The aim of this part of the work was to locate the biaxial strain in the (001) plane for which the strain normal to the plane of FeS (P4/nmm) equals -0.3 % within a tolerance of 0.1 %. The calculations were carried out with optB88-vdW in SIESTA. Since runs are possible only at -1, -0.5, +0.5 and +1 %, the answer is restricted to these values.

An initial calculation at -1 % yields 1.5 %. It is known that a crystal that is stretched in a plane usually gets thinner across it. As the current result was too high, this pointed to -0.5 % as the next setting, and the run there gave 0.6 %.

Although the change went the right way, it was too small, and the next calculation was therefore made further on, at +1 %. It yields -1.1 %. A straight line through the last two results reaches the target at about +0.29 %. The nearest available setting is +0.5 %, which gives -0.2 %. This value lies within the tolerance, so the search was complete after four runs.

The following table reports each of these runs in turn, following the order in which they were performed.

| strain (%) | normal strain (%) |
|---|---|
| -1 | 1.5 |
| -0.5 | 0.6 |
| 1 | -1.1 |
| 0.5 | -0.2 |